## Effective hole mass across crystals that contain aluminium: search for a target value

This search looks through 11 crystals that contain aluminium for an effective hole mass of 0.971 mₑ, within 0.060 mₑ. I ran PBEsol calculations in CP2K for one candidate after another. All structures used here had first been relaxed with r2SCAN. For each candidate, the minimum direct gap from earlier calculations is as follows.

| candidate | structure | minimum direct gap (eV) |
|---|---|---|
| AlGa2In2P5 | Cm | 1.22 |
| Sc2AlBiO6 | R3 | 2.66 |
| AlGa3As3P | Amm2 | 0.80 |
| Al5As3P2 | R3m | 2.07 |
| Lu2ScAlO6 | C2/m | 3.79 |
| Ba3AlPO7 | P6_3mc | 3.33 |
| ZrAl2PbO6 | R32 | 2.66 |
| LaAl2BiO6 | P-3m1 | 2.41 |
| LaLuAl2O6 | P-3m1 | 3.61 |
| LuScAl2Se6 | P2_1/c | 0.60 |
| AlGa2In3P6 | Pm | 1.02 |

Earlier results for crystals that contain aluminium link the two properties: a larger minimum direct gap mostly means a larger effective hole mass. I pick the candidate accordingly. I began with AlGa2In2P5, whose effective hole mass I calculated as 0.201 mₑ. To bring the value up, I picked Al5As3P2, with a larger minimum direct gap (2.07 eV), and got 0.310 mₑ. Since the value falls short of the target, I took Sc2AlBiO6, whose minimum direct gap is larger at 2.66 eV. The result was 5.480 mₑ. Linear estimate: minimum direct gap of about 2.15 eV. Nearest remaining candidate: LaAl2BiO6, 2.41 eV. Result: 1.737 mₑ. The search closes without a match. Judging by the guiding rule and what I have computed so far, the minimum direct gap of the wanted crystal should be between 2.07 eV and 2.41 eV. Among the candidates I have not yet tried, none lies in this window. The nearest value I obtained was Al5As3P2's, at 0.310 mₑ.